Using r2SCAN in the unnamed plane-wave code, I calculate the surface energy of one candidate at a time, looking among 11 films that contain indium for a value of 1.866 J/m² within 0.060 J/m². I start from the mean nearest-neighbour distances of the candidates, which earlier calculations provide:

```
candidate,crystal structure,film,mean nearest-neighbour distance (Å)
Al2GaIn2P5(11-20),R3m,6.0 Å,2.37
GaInSbAs(11-20),R3m,8.6 Å,2.57
In3AsP2(010),Imm2,6.3 Å,2.56
AlGaInP3(110),C222_1,10.6 Å,2.37
AlInSbAs(11-20),P3m1,6.5 Å,2.54
AlGa4InN6(010),Cm,14.7 Å,1.91
Al3InN4(11-20),P3m1,4.8 Å,1.86
InN(110),rock salt,16.5 Å,2.28
AlGaIn2Sb4(010),Cm,4.5 Å,2.66
InAuSn(10-11),R-3m,8.0 Å,2.75
InP(10-10),wurtzite,10.8 Å,2.51
```

Guide for the choice: in earlier results for films that contain indium, crystals with a larger mean nearest-neighbour distance have mostly had a lower surface energy.

1. The first candidate is AlInSbAs(11-20), and its surface energy comes out as 0.569 J/m².
2. Below the target, so the next candidate should have a smaller mean nearest-neighbour distance. AlGa4InN6(010), at 1.91 Å, gives 1.837 J/m².

This is the crystal I was looking for, so the search ends here.